We searched for the strain along [0001] under uniaxial stress at which the volume per atom of WMoN2 (P-3m1) equals 9.76 Å³ to within 0.01 Å³. All runs used PET-OMAD-S as implemented in UPET. The accessible settings are restricted to -3.6, -2.4, -1.2 and 0 %.

A first calculation at 0 % yielded 9.88 Å³.

So far the result is too high. It is known that stretching a crystal usually gives it more volume. The search therefore moves to −2.4 %. There the value is 9.80 Å³.

From the last two runs, a linear estimate puts the target at about −3.6 %. The run at the nearest setting, −3.6 %, yielded 9.76 Å³.

This lies within the tolerance of the target value. No further runs are needed.